## Search over shear strain between [001] and [110] for a target minimum direct gap of Si3N4 (I-43d)

Which shear strain between [001] and [110] gives Si3N4 (I-43d) a minimum direct gap of 4.14 eV, to within 0.01 eV? This is determined by calculations with PBE in VASP 6.6.1. The choice of setting is restricted to 0, +1.12, +2.25 and +3.38 %.

Starting at 0 % gives 4.21 eV.

Too high at the extreme setting, so the next run moves inward. At +1.12 % the result is 4.14 eV.

That meets the target of 4.14 eV. Search complete.